This search looked for an elastic constant C13 of 49.1 GPa, within 0.7 GPa, among 9 crystals of space group R3m. The elastic constant C13 was computed candidate by candidate with Stillinger-Weber in LAMMPS 22 Jul 2025. The mean nearest-neighbour distance of each candidate was known from earlier calculations and is listed below.

```
candidate,mean nearest-neighbour distance (Å)
Cd5TeSeS3,2.564
Cd2TeSe,2.667
Zn4CdTeSe4,2.500
Zn4Te3Se,2.568
Zn4Cd3Se3S4,2.425
Zn3Hg2Se2S3,2.416
CdZnS2,2.386
Hg5TeSe2S2,2.597
CdHgSeS,2.552
```

Among crystals of space group R3m, a larger mean nearest-neighbour distance had mostly gone with a lower elastic constant C13 in earlier results. The search used this as a guide, within crystals of space group R3m only. The first calculation, for CdHgSeS, returned 36.0 GPa. Below target, so the search moved to a smaller mean nearest-neighbour distance: CdZnS2 (2.386 Å) gave 48.9 GPa. This crystal met the target, so the search stopped here.